Search among films with (111) faces for a target surface energy

The task is to find which of 12 films with (111) faces has a surface energy of 1.99 J/m², to within 0.08 J/m². The surface energy is calculated for one candidate at a time with PBE in VASP.

Values of mean nearest-neighbour distance from earlier calculations are available for all candidates and are given here.

| candidate | crystal structure | film | mean nearest-neighbour distance (Å) |
|---|---|---|---|
| Ni3Si(111) | Cu3Au type | 10.1 Å | 2.46 |
| MnNi3(111) | Cu3Au type | 4.1 Å | 2.45 |
| MgIn3(111) | Cu3Au type | 10.7 Å | 3.21 |
| MnPt3(111) | Cu3Au type | 6.8 Å | 2.75 |
| K(111) | bcc | 12.1 Å | 4.46 |
| Mg2Sn(111) | antifluorite | 15.7 Å | 2.90 |
| Pd(111) | fcc | 9.1 Å | 2.78 |
| Al3Ag(111) | Cu3Au type | 14.1 Å | 2.86 |
| Ru(111) | fcc | 17.6 Å | 2.65 |
| Rh(111) | fcc | 6.6 Å | 2.66 |
| Ir(111) | fcc | 11.2 Å | 2.71 |
| Mg3P2(111) | Pn-3m | 13.9 Å | 2.56 |

Among films with (111) faces, a larger mean nearest-neighbour distance has generally gone with a lower surface energy in earlier results, and the search is steered accordingly. We began with Al3Ag(111), which gives 0.60 J/m². This is below the target, so a crystal with a smaller mean nearest-neighbour distance was chosen next: Ni3Si(111), whose mean nearest-neighbour distance is 2.46 Å. It gives 1.89 J/m². The value falls short of the target. We therefore moved to MnNi3(111), whose mean nearest-neighbour distance is smaller at 2.45 Å, and obtained 1.96 J/m². This is the crystal sought, and the search ends after three runs.